## Finding the share of Cd replaced by Zn that gives Cd4Te2SeS (Amm2) a chosen lattice parameter c

Using Stillinger-Weber in LAMMPS, we look for the share of Cd replaced by Zn at which the lattice parameter c of Cd4Te2SeS (Amm2) equals 12.35 Å to within 0.04 Å. The choice is limited to 0, 25, 50, 75 and 100 %. Runs at other settings are not possible.

The first run, at 50 %, gives 12.18 Å. Too low so far. We need a second point to see the trend, and a run at 25 % gives 12.37 Å. This is within the tolerance, so the search ends here. If we interpolate between the runs, the setting for exactly 12.35 Å comes out at about 27.6 %.